### Target minimum direct gap within crystals that contain aluminium

Calculations with G0W0@PBEsol in VASP, one candidate at a time, look for a minimum direct gap of 1.17 eV within 0.20 eV among 12 crystals that contain aluminium. Prior structure relaxation: PBEsol.

Candidates and their known mean atomic mass:

```
candidate,mean atomic mass (u)
ScAlN2 (R-3m),25.0
AlGaO3 (R3c),28.9
ScAlN2 (P-3m1),25.0
Al2GaInSe6 (R3),71.2
LiMgAlF6 (P312),19.1
RbAlO2 (Fd-3m),36.1
LaAlO3 (Imma),42.8
Al3As2P (P3m1),43.6
Al2SbP (R3m),51.7
Al2GaN3 (P3m1),27.6
GaAl3N4 (P3m1),25.8
YAl2InN4 (C2/m),39.2
```

Previous results for crystals that contain aluminium mostly pair a higher mean atomic mass with a smaller minimum direct gap, and candidates are chosen accordingly.

Candidate 1 is Al3As2P, with a minimum direct gap of 2.98 eV. The result is too high, which points to a higher mean atomic mass. The next candidate is therefore Al2SbP, with a mean atomic mass of 51.7 u, and it gives 1.13 eV. Match found after two runs: this crystal meets 1.17 eV within tolerance.